On the pressure at which TaC (rock salt) attains a set mean nearest-neighbour distance

Target: a mean nearest-neighbour distance of 2.2188 Å for TaC (rock salt), within 0.0020 Å, reached by adjusting the pressure. Each run is a CHGNet 0.3.0 calculation in the chgnet package. Runs can be performed at the following settings only: 0, 4, 8, 12 and 16 GPa.

First, 0 GPa is tried, giving 2.2423 Å.

The value so far is too high. Since pressure usually brings the atoms closer together, 8 GPa was run next. It gave 2.2193 Å. This is within the tolerance of the target, and the search ends.